Among 9 crystals that contain nickel, we search for one with an elastic constant C11 of 172.7 GPa, within 6.0 GPa. Candidates are calculated one at a time with PBEsol in the unnamed plane-wave code. Earlier calculations provide the volumes per atom below for the candidates.

| candidate | structure | volume per atom (Å³) |
|---|---|---|
| FeNi3 | Cu3Au type | 10.61 |
| TiAlNiRh | P4mm | 13.20 |
| Ni2CuSn | Heusler | 12.81 |
| Ni7Ru | Fm-3m | 10.82 |
| AlGa8Ni6 | R-3 | 13.48 |
| NiRhRu2 | P3m1 | 12.78 |
| Ni5CuSn6 | P-3m1 | 16.98 |
| CoNiCuMo | I-4m2 | 11.62 |
| Zn2Ni6C | Fm-3m | 10.39 |

In crystals that contain nickel, earlier results link a larger volume per atom mostly to a lower elastic constant C11. This trend guides which candidate comes next. The search begins with FeNi3, at 323.2 GPa. This is too high, so a crystal with a larger volume per atom is next: AlGa8Ni6, at 13.48 Å³. It gives 238.0 GPa. The value is above the target. A candidate with a larger volume per atom, Ni5CuSn6 at 16.98 Å³, gives 168.4 GPa. This crystal satisfies the target within tolerance and is the one sought.